### Finding a target lattice parameter a among crystals with the Heusler structure

Among 8 crystals with the Heusler structure, we seek one whose lattice parameter a is 5.97 Å, to within 0.01 Å. Runs in VASP with TM give the lattice parameter a candidate by candidate.

The following list shows the mean atomic mass, known for all candidates.

```
candidate  mean atomic mass (u)
MnAlCu2                      52
MnCo2Si                      50
MnAlCo2                      50
NbCo2Ir                     101
NbCo2Ag                      80
MnAlNi2                      50
NbCo2Pt                     101
NbAlCo2                      59
```

Among crystals with the Heusler structure, earlier results show that a higher mean atomic mass mostly goes with a larger lattice parameter a. This guides the choice. The first candidate is NbCo2Pt, with a lattice parameter a of 5.99 Å. The result exceeds the target. We move to a lower mean atomic mass and pick NbCo2Ag (80 u), which gives 5.98 Å. This crystal is the one the search looks for, and the search ends after two runs.